Finding a crystal with a chosen elastic constant C11 among crystals that contain lanthanum

Target: elastic constant C11 of 87 GPa ± 8 GPa among 10 crystals that contain lanthanum. Candidates are calculated one by one with MACE-MPA-0 in MACE 0.3.16. The candidates and their formation energies, as found in earlier calculations, are as follows.

| candidate | structure | formation energy (eV/atom) |
|---|---|---|
| CaLa2HfZn4 | R-3m | -0.2167 |
| La2TiPbO6 | R-3 | -2.9587 |
| La2O3 | P-3m1 | -3.6002 |
| LaAl2BO6 | R32 | -2.7310 |
| LaYBe3As4 | P-6m2 | -0.5711 |
| CaLa2SiO6 | R-3 | -3.2810 |
| LaCeCu2Sn2 | P-3m1 | -0.5406 |
| LaMg | CsCl type | -0.1169 |
| La2MgSiO6 | R-3 | -3.3001 |
| LaAlGa2O6 | R3 | -2.5953 |

The choice of candidates follows a trend seen earlier for crystals that contain lanthanum. Those with a higher formation energy mostly have a lower elastic constant C11.

1. The search starts at LaYBe3As4, which gives an elastic constant C11 of 114 GPa.
2. Too high, so a crystal with a higher formation energy is next: CaLa2HfZn4 (formation energy -0.2167 eV/atom). It gives 83 GPa.

This crystal matches the target within the tolerance, which ends the search after two runs.